The aim is to find the biaxial strain in the (0001) plane at which LiNbO2 (P6_3/mmc) has a minimum direct gap of 1.72 eV, to within 0.01 eV. I use PBEsol in Quantum ESPRESSO. I can run calculations only at the following settings: -1.5, -0.75, 0, +0.75 and +1.5 %.

Starting at 0 %, I get 1.67 eV.

The value is below the target. To find the direction, I run a second point at -0.75 %, which gives 1.72 eV. The value is close enough to 1.72 eV, so I end the search after two runs.